**GeSnO4 (I-4m2): finding the right biaxial strain in the (100) plane for a target minimum direct gap**

Goal for GeSnO4 (I-4m2): find the biaxial strain in the (100) plane at which its minimum direct gap reaches 4.123 eV, within 0.040 eV. We calculate this with GLLB-SC in GPAW. Structures come from an earlier relaxation with PBEsol. The available settings are limited to -4.5, -3, -1.5 and 0 %, and the answer must be sought among these.

Starting point 0 %, result 3.849 eV. Since the first run already used an extreme setting and its value was too low, the search can only move one way. -3 % is next and gives 4.359 eV.

A straight line through the last two runs hits the target at about -1.6 %. The nearest available setting is -1.5 %, which gives 4.109 eV. That is within the tolerance, so the search stops here after three runs.